Finding a target estimated Vickers hardness among crystals that contain aluminium

Among 14 crystals that contain aluminium, we look for one whose estimated Vickers hardness is 5.19 GPa, to within 0.10 GPa. Each candidate is calculated separately with PET-MAD-S 1.6, using UPET. Before starting, it helps to recall the bulk modulus of the candidates, known from earlier calculations:

```
candidate,bulk modulus (GPa)
AlGa4As2P3 (R3m),72
Al2GaAs3 (I-4m2),67
Al2InAs2P (I-4m2),67
Al2InBSb4 (P3m1),54
AlInP2 (Cm),71
Al6Sb5As (Cm),53
Al5GaP2N4 (P3m1),147
Al7As6P (R3m),70
Al5Sb2As3 (Imm2),60
AlGaIn2P4 (Pm),72
Al4SbAs3 (Amm2),62
AlGa5As3P2N (Pm),79
AlGa2As2P (P3m1),69
Al2Ga4AsP5 (Pmm2),76
```

Among crystals that contain aluminium, a higher bulk modulus has mostly gone together with a higher estimated Vickers hardness in earlier results. This helps us decide which candidate to try next.

Our starting candidate is AlGa5As3P2N. Its estimated Vickers hardness turns out to be 6.96 GPa.

The result is above the target. We therefore choose a candidate with a lower bulk modulus, namely Al2InBSb4 at 54 GPa, and obtain 4.34 GPa.

The last two results give a linear estimate. The target should lie at a bulk modulus of about 62 GPa. Among those left, Al4SbAs3 is closest at 62 GPa. It yields 5.40 GPa.

From a linear estimate based on the last two runs, the target should lie at a bulk modulus near 60 GPa. The closest candidate left is Al5Sb2As3, with 60 GPa. Its result is 5.22 GPa.

That matches the target of 5.19 GPa, so this is the crystal we wanted, and the search is complete after four runs.